### Search over strain along [111] under uniaxial stress for a chosen density of ZnTe (zinc blende)

This search looks for the strain along [111] under uniaxial stress at which the density of ZnTe (zinc blende) hits 5.84 g/cm³ to within 0.01 g/cm³, using PET-OMAD-S+D3(BJ) as implemented in UPET. Runs are possible only at 0, +1, +2 and +3 %.

A first calculation at 0 % yields 5.94 g/cm³.

The value so far is too high. Since stretching a crystal usually lowers its density, the next setting to try is +2 %, which gives 5.88 g/cm³.

The linear estimate from the two latest results is about +3.3 %. At +3 %, the nearest available setting, the result is 5.85 g/cm³.

This is within the tolerance, and the search is complete after three runs.